### TiMo6 (Fmmm): biaxial strain in the (010) plane required for a given density

The question was at which biaxial strain in the (010) plane the density of TiMo6 (Fmmm) would be 9.356 g/cm³, with a tolerance of 0.007 g/cm³. It was answered by runs with SevenNet-l3i5 in SevenNet. Calculations could be carried out only at -2.4, -1.6, -0.8 and 0 %.

At 0 %, the starting point, the result was 9.274 g/cm³. -0.8 % was tried next and gave 9.314 g/cm³. It had been chosen because the value was too low and because stretching a crystal usually lowers its density.

From the last two runs, a linear estimate placed the target at roughly -1.64 %. The nearest setting available was -1.6 %, which gave 9.357 g/cm³. This was within the tolerance, and the search ended.